The band gap is to be 0.36 eV, within 0.09 eV, for one of 15 crystals that contain titanium. Candidates are calculated singly with PBEsol, using CP2K. The following table lists the mean nearest-neighbour distance for each candidate, taken from earlier calculations.

```
candidate	structure	mean nearest-neighbour distance (Å)
Ti3TaAl8	Cm	2.716
Ti2ZnPt	P4/mmm	2.706
TiNbC2	P4/mmm	2.186
TiSn3Te4S4	C2/m	2.653
TiGeO4	Pmn2_1	1.916
ZrHf2TiS8	I-42m	2.420
MgTiN2	R-3m	2.112
TiSi2O6	C2	1.653
ZrTi2Pb3O9	Pmm2	2.043
Sr2TiTaNi2As4	C222	2.641
La2TiRuO6	P4/mmm	2.096
SrTi2PbO6	Fm-3m	2.127
Sr2TiMnO6	P4/mmm	2.068
Ti2SnPb3O9	P4/mmm	2.139
Ba2HfTiO6	Pmm2	2.143
```

For crystals that contain titanium, earlier results show the band gap is mostly smaller where the mean nearest-neighbour distance is larger. That points the way.

Candidate 1 is TiNbC2, with a band gap of 0.00 eV.

Too low. We therefore take MgTiN2, whose mean nearest-neighbour distance is smaller (2.112 Å), and obtain 0.42 eV.

That is close enough to the target, so this crystal is the answer.